## Finding the share of Zn replaced by Cd at which ZnO (zinc blende) attains a chosen Poisson's ratio

This section concerns the share of Zn replaced by Cd needed for the Poisson's ratio of ZnO (zinc blende) to reach 0.3734, within a tolerance of 0.0020. I ran SevenNet-0 calculations in SevenNet at successive settings. Calculations can be carried out only at the following settings: 0, 25, 50, 75 and 100 %.

I started the search at 100 %, which gave 0.4041. Starting from an extreme setting gave a value that was too high. With every remaining setting on one side, 75 % was tried next, and the result was 0.3936. A straight line through the last two runs reaches the target at about 27 %. The nearest available setting is 25 %, which gave 0.3803. The result approached the target but did not reach it. Going on to 0 % gave 0.3733. This is close enough to 0.3734 to fall within the tolerance, so no further runs were needed. Interpolating between the runs, exactly 0.3734 would be reached at about 0.4 %.

For reference, I give every run in the following table, in the order in which it was performed.

```
share replaced (%)	Poisson's ratio
100	0.4041
75	0.3936
25	0.3803
0	0.3733
```